We want to know at which pressure the mean nearest-neighbour distance of GeSb2Te2Se2 (I-4m2) reaches 2.8498 Å, within 0.0040 Å. We answer this with MACE-MPA-0 calculations in MACE 0.3.16. Runs are available at 0, 1, 2 and 4 GPa and at no other settings.

Starting at 2 GPa, we get a result of 2.8387 Å. The value obtained so far is too low. Since pressure usually brings the atoms closer together, the next run uses 0 GPa, which gives 2.8807 Å.

With the target between the values at 0 GPa and 2 GPa, the next setting is 1 GPa, inside that range, and it yields 2.8586 Å. No setting reaches the target of 2.8498 Å. It lies between the results for the neighbouring settings 1 GPa and 2 GPa, but neither is within the tolerance. The closest is 1 GPa, with 2.8586 Å. A straight line between the two results would reach the target at about 1.4 GPa.